The question is which of 14 films with (11-20) faces has an electron affinity of 2.297 eV, within 0.100 eV. The electron affinity is calculated for one candidate at a time with WC in SIESTA. All calculations used structures that had previously been relaxed with r2SCAN.

For each candidate, the band gap has already been calculated. The values are as follows.

```
candidate	crystal structure	film	band gap (eV)
In5As4P(11-20)	R3m	8.6 Å	1.0
AlGa2As3(11-20)	P3m1	8.0 Å	1.1
YAlO3(11-20)	R-3c	10.6 Å	4.1
MgHgTe2(11-20)	R3m	4.6 Å	2.2
AlInO3(11-20)	R3c	7.7 Å	1.8
ZnIn4P4S(11-20)	R3m	4.1 Å	1.8
GaAlN2(11-20)	P3m1	7.9 Å	2.2
TiSiC2(11-20)	P3m1	4.9 Å	0.4
BaS(11-20)	NiAs type	10.9 Å	1.6
In2AsP(11-20)	R3m	6.3 Å	0.6
Ga2In3As5(11-20)	R3m	6.3 Å	0.5
SiC2(11-20)	P3m1	5.9 Å	0.4
Ge3Sn(11-20)	P3m1	6.2 Å, H-capped	1.8
LiTaO3(11-20)	R3c	5.2 Å	3.9
```

Earlier results show a trend for films with (11-20) faces: those with a larger band gap mostly have a smaller electron affinity. Candidates are chosen with this in mind.

The first calculation concerns In5As4P(11-20). Its electron affinity comes out at 3.933 eV.

To bring the result down, a candidate with a larger band gap is needed. The next calculation is for LiTaO3(11-20), with a band gap of 3.9 eV, and gives 2.270 eV.

The crystal thus meets the target of 2.297 eV, and the search concludes.